The question is at which biaxial strain in the (11-20) plane the density of Nb2AlC (P6_3/mmc) reaches 6.36 g/cm³, within 0.01 g/cm³. We answer it with PET-OMAD-S calculations in UPET 0.3.1. Each run must use one of the settings -0.8, 0, +0.8 and +1.6 %. Other settings are not available.

Run 1 is made at 0 %. Result: 6.51 g/cm³.

Known from physics: stretching a crystal usually lowers its density. With the current value too high, the search moves to +0.8 % and obtains 6.44 g/cm³.

The last two runs, joined by a straight line, point to roughly +1.71 %. At +1.6 %, the nearest setting available, the result is 6.36 g/cm³.

This is within tolerance. The answer is +1.6 %, where the value is 6.36 g/cm³ (target 6.36 g/cm³, three runs in total).

The table that follows records each run in turn, in the order of execution.

```
strain (%)  density (g/cm³)
0                      6.51
0.8                    6.44
1.6                    6.36
```